Search over biaxial strain in the (001) plane for a chosen Fermi velocity of Ti2W (I4/mmm)

The question is which biaxial strain in the (001) plane brings the Fermi velocity of Ti2W (I4/mmm) to 2.87 ×10⁵ m/s, within 0.01 ×10⁵ m/s. Each run uses optB88-vdW in CP2K. Structural relaxation used a different method, PBEsol. Runs can be made at -1.5, -0.75, 0, +0.75 and +1.5 % and at no other settings.

Starting at -0.75 % gives 2.83 ×10⁵ m/s.
The value falls short of the target, and the right direction is not yet clear. At 0 %, the result is 2.78 ×10⁵ m/s.
A straight line through the last two runs reaches the target at about -1.35 %. The nearest available setting, -1.5 %, gives 2.87 ×10⁵ m/s.
This is within tolerance of the target, 2.87 ×10⁵ m/s, and the search ends after three runs.